Which of these 12 crystals of space group Cmcm that contain hydrogen comes to a volume per atom of 11.4 Å³ within 0.3 Å³? Candidates are taken one at a time, with PBEsol calculations in VASP.

Below, for each candidate, is its mean atomic mass, which is known beforehand.

```
candidate	mean atomic mass (u)
NaH2IO2	30.65
ZrH4	19.05
FeHS2	30.24
FeHSe2	53.70
LiH2BrO	20.97
NiHO2	22.92
SnH4	24.55
MgHfH3	41.16
FeHO2	22.21
MgZnHF3	24.61
NiHS2	30.96
MnHSe2	53.47
```

Previous results suggest that, for crystals of space group Cmcm that contain hydrogen, the volume per atom is mostly larger where the mean atomic mass is higher. Candidates are picked with this in mind. We begin with NiHS2. Its volume per atom is calculated as 13.8 Å³. As the result is above the target, the next candidate should have a lower mean atomic mass. LiH2BrO, at 20.97 u, comes out at 12.2 Å³. Too high. Moving to a lower mean atomic mass, we try ZrH4 (19.05 u), which gives 9.8 Å³. Search ended with nothing in range. To reach 11.4 Å³, the crystal would need a mean atomic mass somewhere between 19.05 u and 20.97 u, judging by the results so far and the rule we have followed. No untried candidate falls there. Best result: 12.2 Å³, for LiH2BrO.